### How to pick, from crystals of three elements, a crystal with a given mean nearest-neighbour distance

Here we search among 14 crystals of three elements for a crystal with a mean nearest-neighbour distance of 2.36 Å, give or take 0.03 Å. Each candidate is calculated separately with PBEsol in Quantum ESPRESSO.

For each candidate the mean atomic mass is known in advance, as the following table shows.

```
candidate         structure  mean atomic mass (u)
Nb2CrSi6               C222                    45
V4CN3                  Cmmm                    32
GaAuS2                 R-3m                    83
NaHgH3     cubic perovskite                    45
CsNa3O2                C2/m                    39
Ti2SiGe               P-6m2                    49
TaNb4N5                  Cm                    62
Al3GaS6                  R3                    34
Mg2AuAs             Heusler                    80
Sc4Sb3P               Pm-3m                    72
Hg4Se3S               Pm-3m                   134
LiPd2Pb             Heusler                   107
Mg6As3P                R-3m                    40
Cd4SeS3               P-43m                    78
```

For crystals of three elements, earlier results suggest that a higher mean atomic mass usually goes together with a larger mean nearest-neighbour distance. This gives us a useful hint about which candidate to try next. For LiPd2Pb, the first candidate, the result is 2.76 Å. This is too high, so we next try a crystal with a lower mean atomic mass: Sc4Sb3P, whose mean atomic mass is 72 u. It gives 2.84 Å. With Sc4Sb3P, the value went the wrong way, so the mean atomic mass cannot be the only thing that counts. The search goes on. Since the result is too high, the next candidate should have a lower mean atomic mass. V4CN3, at 32 u, gives 2.02 Å. A linear estimate from the last two results gives a mean atomic mass of about 49 u. The closest remaining candidate is Ti2SiGe, at 49 u. The result is 2.57 Å. The result is too high. Following our rule, we turn to Al3GaS6, which has a lower mean atomic mass of 34 u, and obtain 2.37 Å. That is close enough to 2.36 Å, which makes this crystal the one we wanted. We needed five runs to find it.